The goal is a volume per atom of 10.35 Å³ for SiC (zinc blende), with a tolerance of 0.02 Å³, and the setting we vary is the biaxial strain in the (110) plane. Each run is a PET-OMAD-S calculation in UPET 0.3.1. Runs exist for -2.25, -1.5, -0.75 and 0 %. Those are the only settings we can pick from.

The first run, at -0.75 %, gives 10.22 Å³. The value so far is too low. We know that stretching a crystal usually gives it more volume, so the next setting should lie on the side that corrects this. That points to 0 %, which gives 10.35 Å³. Since this is within the tolerance of the target value, there is no need for another run.